We look for the pressure that gives TiSi2SnC2 (P3m1) a lattice parameter a of 3.075 Å, within 0.003 Å. Each run is a MACE-MPA-0 calculation in MACE. Runs were possible at a fixed set of settings only. These were 0, 2, 4 and 8 GPa.

The first run is at 4 GPa. It gives 3.064 Å. The current value is too low. Here the physics helps, since pressure usually shortens the lattice parameters. The next setting is therefore 0 GPa. It gives 3.091 Å. A linear estimate puts the target at roughly 2.4 GPa. We try 2 GPa, the nearest setting, and get 3.077 Å. That meets the target of 3.075 Å, so the search is over.